## Searching crystals that contain lithium for a wanted longitudinal speed of sound

This search covers 16 crystals that contain lithium. The goal is a longitudinal speed of sound of 7.6 km/s, within 0.2 km/s. Candidates are calculated one at a time with MACE-MPA-0 in MACE. We already have the mean atomic mass of each candidate. The table shows these values.

| candidate | mean atomic mass (u) |
|---|---|
| LiCuIr2O6 (R3) | 55.1 |
| NaLiNb2O6 (Cmmm) | 31.2 |
| NaLiMn2O4 (P2/m) | 25.5 |
| Li4MgRh2Pb (R3m) | 58.1 |
| LiGaSeS (P3m1) | 46.9 |
| LiPdSn2 (Heusler) | 87.7 |
| Li2TaNbO6 (R-3) | 38.4 |
| LiZnAs (half-Heusler) | 49.1 |
| LiTaNbAgO6 (R3) | 48.5 |
| LiGaC (P6_3/mmc) | 29.6 |
| Li3GaMo2As2O14 (P-1) | 29.8 |
| LiRePb2O6 (Fm-3m) | 70.4 |
| Li3In (Fm-3m) | 33.9 |
| LiNbSO (Pmm2) | 37.0 |
| Li2NbBiO6 (R-3) | 41.2 |
| NaLiAl2O4 (C222_1) | 18.5 |

We know something about crystals that contain lithium from earlier results. When their mean atomic mass rises, their longitudinal speed of sound mostly falls. So a candidate with a higher mean atomic mass likely has a lower longitudinal speed of sound.

We begin with NaLiMn2O4, which gives 6.8 km/s.

The last result is too low. We therefore try NaLiAl2O4, whose mean atomic mass of 18.5 u is lower. This gives 7.5 km/s.

The value agrees with 7.6 km/s within the tolerance. So this crystal is the one we wanted.